Which pressure gives Cd (hcp) a basal-plane product of resistivity and mean free path of 13.23 ×10⁻¹⁶ Ω m², within 0.04 ×10⁻¹⁶ Ω m²? Runs with PBEsol in VASP settle this. The runs are restricted to 0, 2, 4 and 8 GPa, and no other settings are available.

A first calculation at 0 GPa yields 12.40 ×10⁻¹⁶ Ω m². Since the first run was already at an end of the range and came out too low, all remaining settings lie on one side. 4 GPa is next and gives 12.61 ×10⁻¹⁶ Ω m².

Continuing in the same direction, at 8 GPa the result is 13.26 ×10⁻¹⁶ Ω m². The result agrees with the target of 13.23 ×10⁻¹⁶ Ω m² within the tolerance, so no further runs are needed. Exactly 13.23 ×10⁻¹⁶ Ω m² corresponds, by interpolation, to about 7.82 GPa.